Using MACE-MPA-0 in MACE, we calculate the formation energy of candidates from a set of 9 crystals that contain gallium, one at a time, until one lies within 0.04 eV/atom of -0.32 eV/atom.

The table below lists the mean nearest-neighbour distance of each candidate, taken from earlier calculations.

```
candidate,mean nearest-neighbour distance (Å)
Sr3Ga2Se6 (I4/mmm),2.6573
Al2Ga4SbAs4P (C2),2.4603
AlGa3AsP3 (R3m),2.3901
Al2GaInSbAs3 (Amm2),2.5224
Ga2Fe3Co3Ni2 (P4mm),2.4709
Sc3Ga2N5 (Immm),2.1607
AlGa (R-3m),2.8864
AlGa3Sb4 (P3m1),2.6822
AlGaInSbAs2 (C2),2.5605
```

The choice is guided by what earlier results show for crystals that contain gallium: where the mean nearest-neighbour distance is larger, the formation energy is mostly higher as well.

The first candidate is AlGaInSbAs2, and its formation energy comes out as -0.26 eV/atom. The value is above the target, so we go to a smaller mean nearest-neighbour distance. Al2GaInSbAs3, with 2.5224 Å, gives -0.32 eV/atom. With this result, the crystal we were after has been found.